The aim is to find the pressure at which the minimum direct gap of Ga2InP3 (Imm2) equals 1.544 eV to within 0.020 eV. I use LDA calculations carried out with CP2K 2026.2. Calculations were feasible at 0, 2, 4 and 8 GPa and at no other setting.

At 0 GPa, the first calculation yields 1.151 eV. I began at an extreme of the setting range and obtained a value below the target. That left settings on one side only, and I continued with 4 GPa, which yielded 1.446 eV. Since the previous step went the right way but not far enough, the next run is at 8 GPa. The result is 1.554 eV. This is close enough to 1.544 eV to meet the tolerance, and I stopped there. Between the runs, interpolation gives about 7.63 GPa as the setting for exactly 1.544 eV.

The runs are summarized below in the order in which they were made.

| pressure (GPa) | minimum direct gap (eV) |
|---|---|
| 0 | 1.151 |
| 4 | 1.446 |
| 8 | 1.554 |